**Selecting one of the crystals of space group P3m1 that contain phosphorus by its density**

The question is which of 11 crystals of space group P3m1 that contain phosphorus has a density of 4.342 g/cm³, within 0.100 g/cm³. I calculate the density with PET-MAD-S 1.6 in UPET, one candidate at a time.

For each candidate I already have the mean atomic mass:

| candidate | mean atomic mass (u) |
|---|---|
| Ga5In3P8 | 58.80 |
| AlBSbP | 47.63 |
| Al3SbP2 | 44.11 |
| Nb2Mo2P3C | 60.33 |
| HfTiPC | 67.34 |
| TaNbP2 | 83.95 |
| Ga4In2Sb4AsP | 91.79 |
| Ga2InSb2P | 88.13 |
| GaInB2Sb2P2 | 63.95 |
| Ga2InBi2P | 117.20 |
| Ga2InAs2P | 72.51 |

Among crystals of space group P3m1 that contain phosphorus, a higher mean atomic mass has mostly gone with a higher density in earlier results, so I chose the next candidate on that basis.

For GaInB2Sb2P2, the first candidate, I get 5.198 g/cm³.

Above the target, so next comes Ga5In3P8, whose mean atomic mass is lower at 58.80 u. It gives 4.385 g/cm³.

The result meets the target value 4.342 g/cm³, so this is the crystal I was looking for.